Finding the pressure at which TiAl6Ru3 (Amm2) reaches a target lattice parameter c

Question: at which pressure does the lattice parameter c of TiAl6Ru3 (Amm2) reach 14.413 Å, within 0.020 Å? Calculations with SevenNet-l3i5 in SevenNet answer it. Runs are possible only at 0, 5, 10 and 20 GPa.

Starting at 10 GPa, the calculation returns 14.306 Å. Because pressure usually shortens the lattice parameters, a value that is too low calls for a step toward 0 GPa. That run yields 14.579 Å.

By a straight line through the two latest runs, the target falls at about 6.1 GPa. The closest setting, 5 GPa, yields 14.425 Å. This meets the target of 14.413 Å within the tolerance, and the search stops.